# Ti3Ta2Nb3C4 (P3m1): the biaxial strain in the (0001) plane that gives a chosen mean nearest-neighbour distance

Calculations with PBEsol in ABINIT are used to find the biaxial strain in the (0001) plane that brings the mean nearest-neighbour distance of Ti3Ta2Nb3C4 (P3m1) to 2.1715 Å, within 0.0020 Å. Calculations can be done at 0, +1.2, +2.4 and +3.6 % and at no other setting.

Starting at +3.6 %, the result is 2.1814 Å. It is known that stretching a crystal usually moves its atoms apart. With the current value too high, the search continues at +2.4 %, which yields 2.1707 Å. The result lies close enough to 2.1715 Å, so the search stops after two runs. Interpolation between the runs places an exact value of 2.1715 Å at about +2.49 %.